Search over share of Al replaced by Cd for a target lattice parameter a of Al4GaAs5 (Cm)

Calculations with PBEsol in VASP 6.6.1 are used to find the share of Al replaced by Cd at which the lattice parameter a of Al4GaAs5 (Cm) comes to 13.412 Å, within 0.007 Å. The runs are limited to 0, 8.33, 12.5 and 25 %, and no other settings can be calculated.

A first run was made at 0 %, giving 13.315 Å. As the value from the first run, made at the edge of the available settings, was too low, only settings on one side are left to be considered. The run with 12.5 % gives 13.428 Å. Since the target falls between the values at 0 % and 12.5 %, a run at 8.33 %, between the two, was made and gave 13.391 Å. Between the neighbouring settings 8.33 % and 12.5 %, the results pass the target of 13.412 Å, yet neither is within the tolerance. It is estimated by linear interpolation that the target is reached at about 10.7 %. The closest value obtained is 13.428 Å, with 12.5 %.

The table below lists every run described above, in chronological order.

```
share replaced (%)   a (Å)
0                   13.315
12.5                13.428
8.33                13.391
```